Target: a band gap of 1.239 eV within 0.070 eV, among 13 films that contain phosphorus. Each candidate is calculated in turn with LDA in VASP.

For each candidate, the mean nearest-neighbour distance from earlier calculations is as follows.

```
candidate,crystal structure,film,mean nearest-neighbour distance (Å)
GaPO4(110),C222_1,14.5 Å,1.5840
In3SbP2(010),–,"9 Å, P at the surface",2.8254
GaP(10-10),wurtzite,9.9 Å,2.2937
B2PN(11-20),R3m,5.8 Å,1.5633
Nb2AsP(010),Imm2,10.1 Å,2.4992
MoP(11-20),WC type,8.0 Å,2.3906
AlGa4As3P2(11-20),R3m,3.9 Å,2.3269
In3AsP2(11-20),P3m1,4.2 Å,2.4863
AlIn4As2P3(11-20),R3m,6.2 Å,2.4829
Mo3AsP2(10-10),–,"8 Å, As at the surface",2.3804
Al5SbAs3P(11-20),R3m,4.0 Å,2.3825
In2SbP(11-20),P3m1,6.5 Å,2.5802
Al5AsP4(11-20),R3m,5.8 Å,2.3400
```

In earlier results for films that contain phosphorus, the band gap is mostly smaller where the mean nearest-neighbour distance is larger. Candidates are chosen accordingly.

The first candidate is Al5AsP4(11-20), with a band gap of 0.302 eV.

To bring the value up, GaP(10-10) with a smaller mean nearest-neighbour distance (2.2937 Å) is calculated next: 1.266 eV.

The value falls inside the tolerance, so the search stops with this crystal.